We determine the pressure for which the lattice parameter a of AgSiB (P6_3/mmc) equals 3.420 Å within 0.003 Å, and we do so by running PBE calculations in CP2K. Only the settings 0, 2.5, 5, 7.5 and 10 GPa are open to us for calculations.

We begin with a run at 0 GPa, which gives 3.434 Å. So far the result is too high. We know that pressure usually shortens the lattice parameters. This points to 5 GPa, which yields 3.404 Å.

A straight line through the last two runs reaches the target at about 2.3 GPa. The nearest available setting is 2.5 GPa, which gives 3.419 Å. This meets the target of 3.420 Å within the tolerance, and the search finishes after three runs.